Calculations with LDA, performed in SIESTA, were used to establish at which strain along [010] under uniaxial stress the maximum atomic spin moment of Sr2MnO3 (Immm) came to 3.13 μB within a tolerance of 0.01 μB. Before these calculations, the structures were relaxed with r2SCAN. Only the settings -1, -0.5, 0, +0.5 and +1 % were accessible to the calculations.

The search began at 0 %, where the result was 3.09 μB.

The value was below the target. To establish the direction of change, a second run was made at -1 %, and it gave 3.02 μB.

From a linear estimate based on the last two runs, the target was expected at about +0.57 %. The next run, at +0.5 %, gave 3.11 μB.

A straight line through the last two results reached the target at about +0.83 %. The nearest available setting was +1 %, which gave 3.13 μB.

This value satisfied the tolerance set for the target, and the search finished after four runs in total.